Locating a prescribed shear modulus within crystals that contain lead

Which of 12 crystals that contain lead has a shear modulus of 26.32 GPa, within 2.00 GPa? The shear modulus is calculated with SevenNet-0 in SevenNet 0.13.0, one candidate at a time.

Previous calculations provide the following mean nearest-neighbour distance for the candidates.

```
candidate    structure  mean nearest-neighbour distance (Å)
LaPbO           P4/nmm                               2.6599
Cd3PbSe4           R3m                               2.7184
Hf4Ni4Si3Pb      P-43m                               2.5211
BaSrPbF6          P3m1                               2.5634
TaAlPb2O6        Fm-3m                               2.1261
GePb4C3             Cm                               2.1195
TaPb2BiO6          R-3                               2.1716
PtPb3Te2Se2         Pm                               2.7838
Nb2PbS            Imm2                               2.5715
Li2Ta2PbO7      I4/mmm                               2.0585
HfTi2Pb3O9        Cmm2                               2.0354
ScAlSnPbO6          R3                               2.0457
```

The choice of the next candidate follows a trend from earlier results for crystals that contain lead: where the mean nearest-neighbour distance is larger, the shear modulus is mostly lower.

The calculation for HfTi2Pb3O9 comes first and yields 38.97 GPa. This is too high, so the next candidate has a larger mean nearest-neighbour distance: TaPb2BiO6, with 2.1716 Å. It gives 37.59 GPa. The result exceeds the target. Next comes Hf4Ni4Si3Pb, whose mean nearest-neighbour distance is larger at 2.5211 Å. Result: 41.71 GPa. The result for Hf4Ni4Si3Pb runs against the expected trend. The mean nearest-neighbour distance does not fully determine the outcome. Further candidates follow. Since the value is above the target, the search moves to a larger mean nearest-neighbour distance. Cd3PbSe4, at 2.7184 Å, yields 8.80 GPa. A straight line through the two latest results gives a mean nearest-neighbour distance of about 2.6134 Å. Nb2PbS comes nearest with 2.5715 Å, and its result is 25.60 GPa. This matches 26.32 GPa within the tolerance. The search ends here.